We searched for the pressure that brings the volume per atom of CaSnB2O6 (R-3) to 11.042 Å³ within 0.060 Å³, calculating each setting with PBE in VASP. Calculations are available only at 0, 4, 8, 12 and 16 GPa, so the answer is limited to these settings.

The search began at 16 GPa, where the value is 10.194 Å³. It is known that pressure lowers the volume per atom. As the value so far is too low, the search turned to 8 GPa, where the result was 10.714 Å³.

From a straight line through the two latest points, the target should lie at about 3.0 GPa. The closest setting, 4 GPa, gives 11.035 Å³. This is within the tolerance, which ends the search after three runs.

All of these runs are collected in the following table in the order in which they were carried out.

```
pressure (GPa)	volume per atom (Å³)
16	10.194
8	10.714
4	11.035
```